Here is a search problem. For TiNiSi2 (P4/mmm), at which biaxial strain in the (110) plane does the mean nearest-neighbour distance come to 2.5775 Å within 0.0020 Å? The runs use PET-OMAD-S in UPET. Keep in mind that results can be obtained for -1.5, -0.75, 0, +0.75 and +1.5 % only, so those are the settings we can check.

At 0 %, the first calculation gives 2.5671 Å.

The value so far is too low. Since stretching a crystal usually moves its atoms apart, the next setting should be +0.75 %. It gives 2.5780 Å.

The result falls within the tolerance, so the search is finished after two runs.